**Share of As replaced by Sb required for a given maximum zone-centre vibration frequency in Ga4As3P (P-43m)**

Task: find the share of As replaced by Sb at which Ga4As3P (P-43m) has a maximum zone-centre vibration frequency of 320 cm⁻¹ (tolerance 2 cm⁻¹). Calculations are run with PET-OMat-S in UPET. Calculations can be carried out at 0, 33.3, 66.7 and 100 % and at no other settings.

The first run is made at 33.3 %. Result: 307 cm⁻¹. Result too low. A second setting, 100 %, is tested to fix the direction. It gives 289 cm⁻¹. Moving the other way, to 0 %, a value of 321 cm⁻¹ is obtained. This falls within the tolerance, so no further settings were tried.